At which strain along [010] under uniaxial stress does the uniaxial stress of GeSn (Imm2) come to -0.597 GPa, within 0.100 GPa? Calculations with GFN1-xTB in tblite answer this. You may choose from -2, -1, +1 and +2 %, and no other settings are possible.

The first run, at +1 %, gives 0.565 GPa.

So far the result is too high, and it is known that more stretching needs more tensile stress. The search therefore continues with -1 % and obtains -0.559 GPa.

Since this is within the tolerance, no further runs are needed. In total the search took two runs.